# Volume per atom across crystals of space group P4/mbm that contain tin

Question: which of 10 crystals of space group P4/mbm that contain tin has a volume per atom of 17.1 Å³, within 0.5 Å³? We calculate the volume per atom one candidate at a time, using PBE in VASP.

For all candidates, the mean atomic mass is known in advance:

```
candidate  mean atomic mass (u)
Sr2ZrSnO6                    48
Sr2HfSnO6                    57
Sr2TiSnO6                    44
Ge2Sn3                      100
SrCo9Sn2                     71
LiCo2Sn6                     93
SrSnO3                       51
SnPbO3                       75
Sr2RuSnO6                    49
CsSnI3                      126
```

The choice is guided by earlier results for crystals of space group P4/mbm that contain tin. They show that a higher mean atomic mass mostly comes with a larger volume per atom.

For Sr2RuSnO6, the first candidate, we get 13.1 Å³.

The result is below the target. The next candidate should have a higher mean atomic mass. We take Sr2HfSnO6, whose mean atomic mass is 57 u, and get 13.8 Å³.

Drawing a straight line through the last two results gives a mean atomic mass of about 95 u. We pick LiCo2Sn6, whose mean atomic mass of 93 u is closest. It gives 19.8 Å³.

A straight line through the last two results puts the target at a mean atomic mass of about 77 u. Of the remaining candidates, SnPbO3 comes nearest (75 u). It gives 14.0 Å³.

Status: finished, no crystal found. From the results and the search rule, the wanted crystal would need a mean atomic mass from 75 u to 93 u. No remaining candidate has a mean atomic mass in that span. The closest value was the one for LiCo2Sn6, at 19.8 Å³.